### Selecting from crystals of space group C2/m by formation energy

Which of 10 crystals of space group C2/m has a formation energy of -0.323 eV/atom, within 0.080 eV/atom? To answer this, we calculate the formation energy with PBE in the unnamed code, one candidate at a time. The following table shows the mean nearest-neighbour distance of the candidates, as found in earlier calculations.

```
candidate   mean nearest-neighbour distance (Å)
Bi3Sb4Br3                                 2.969
Al2Ga3InN6                                2.067
Bi3Sb4I3                                  3.063
Ga4Ni3                                    2.437
BaSrPd4P4                                 2.564
Hf5N5O2                                   2.180
HfSnO4                                    2.068
TaNb4N5                                   2.172
Bi3Sb4Cl3                                 2.875
CoCu                                      2.449
```

Since earlier results for crystals of space group C2/m show that a larger mean nearest-neighbour distance mostly goes with a higher formation energy, we can use the mean nearest-neighbour distance to guide the choice.

The search starts with CoCu, which gives 0.133 eV/atom.

Too high. TaNb4N5, with a smaller mean nearest-neighbour distance of 2.172 Å, comes next. It yields -0.951 eV/atom.

Joining the last two results with a straight line points to a mean nearest-neighbour distance near 2.332 Å. The closest remaining candidate is Ga4Ni3, at 2.437 Å, which yields -0.284 eV/atom.

With this result the search ends: this crystal is the one that was looked for.